Identification of a crystal with a prescribed band gap among crystals that contain hydrogen

Which of 12 crystals that contain hydrogen has a band gap of 2.57 eV, within 0.20 eV, is examined here with LDA in Quantum ESPRESSO, the band gap being calculated for one candidate at a time. The calculations were carried out on structures that had already been relaxed with PBEsol.

For all candidates the mean atomic mass is available beforehand, as given below.

| candidate | structure | mean atomic mass (u) |
|---|---|---|
| KPH2SO3 | Cm | 19.0 |
| CsAgH2 | R-3m | 60.7 |
| LiH | rock salt | 4.0 |
| KHS | P2_1/m | 24.1 |
| CsTlH2 | R-3m | 84.8 |
| TaVH | Cm | 77.6 |
| Ba2H3NO6 | P-62m | 32.3 |
| CsNaH2 | R-3m | 39.5 |
| ScHfH4 | R-3m | 37.9 |
| CsHClF | Ima2 | 47.1 |
| PbH2O2 | Cm | 48.2 |
| TaCrH | Amm2 | 78.0 |

Earlier results indicate that, within crystals that contain hydrogen, the band gap mostly falls as the mean atomic mass rises: those with a higher mean atomic mass have a smaller band gap. The search was directed on this basis.

For CsAgH2, the first crystal calculated, the band gap comes out as 0.22 eV.

The value is too low, and Ba2H3NO6, having a lower mean atomic mass of 32.3 u, is therefore examined. It gives 2.50 eV.

The target of 2.57 eV is reached within the tolerance, and the search was completed after two runs with this crystal.